Let me now determine at which pressure the lattice parameter c of Ba2ZrTiO6 (P4/mmm) equals 8.053 Å to within 0.004 Å. I calculate it with rigid-ion Morse, running LAMMPS. My calculations are limited to the following settings: 0, 1.5, 3, 4.5 and 6 GPa.

I begin at 4.5 GPa, which gives 7.989 Å.

I have a value that is too low. Because pressure usually shortens the lattice parameters, the next setting to try is 3 GPa, and it yields 8.010 Å.

If the value changed linearly, the target would be reached at about −0.1 GPa. The closest available setting is 0 GPa. It gives 8.055 Å.

The result lies within the tolerance of the target, so I am done after three runs.

Here I summarise all of the runs above, keeping the order in which I made them.

| pressure (GPa) | c (Å) |
|---|---|
| 4.5 | 7.989 |
| 3 | 8.010 |
| 0 | 8.055 |